## Screening crystals that contain aluminium for a target formation energy

Which of 14 crystals that contain aluminium has a formation energy of -1.9817 eV/atom, to within 0.0700 eV/atom? Each candidate is calculated in turn with LDA in VASP.

For reference, the table below lists the volume per atom of every candidate from previous calculations.

```
candidate      structure  volume per atom (Å³)
BaZrAl2O6            R32                10.563
ThLuAl6            P-6m2                19.282
TaAlCoRu            P4mm                13.384
Al3Hg5                C2                20.909
AlIn2SbAs2          Imm2                27.744
Al2BiAs             P3m1                26.622
Sc8AlInN10          P2/m                10.795
Al3W              I4/mmm                14.639
Al2AsN            Pmn2_1                14.973
AlCdS2Cl            P2/m                21.573
AlCuAu      half-Heusler                15.934
Al3B3P2N4             Cm                11.778
AlCu2BSe4            I-4                18.446
Al3Pd2             P-3m1                15.464
```

In earlier results for crystals that contain aluminium, those with a larger volume per atom have mostly had a higher formation energy. This trend, which holds for crystals that contain aluminium, is used to guide the choice.

Starting with AlIn2SbAs2, the result is -0.1916 eV/atom. The result exceeds the target, so a crystal with a smaller volume per atom is needed. AlCuAu, with 15.934 Å³, gives -0.1259 eV/atom. For AlCuAu the result moves away from the target, which shows that the volume per atom does not decide everything. As the result is too high, the search moves to a smaller volume per atom, choosing BaZrAl2O6 (10.563 Å³). This gives -3.3189 eV/atom. The last two results, joined by a straight line, reach the target at a volume per atom of approximately 12.812 Å³. The next candidate is therefore TaAlCoRu (13.384 Å³), giving -0.5070 eV/atom. On a linear estimate, the target corresponds to a volume per atom near 11.905 Å³. Among the remaining crystals Al3B3P2N4 is closest, at 11.778 Å³, and its result is -0.6540 eV/atom. As the result is too high, the search moves to a smaller volume per atom, choosing Sc8AlInN10 (10.795 Å³). This gives -1.9785 eV/atom. This is the crystal that matches -1.9817 eV/atom, so the search finishes here.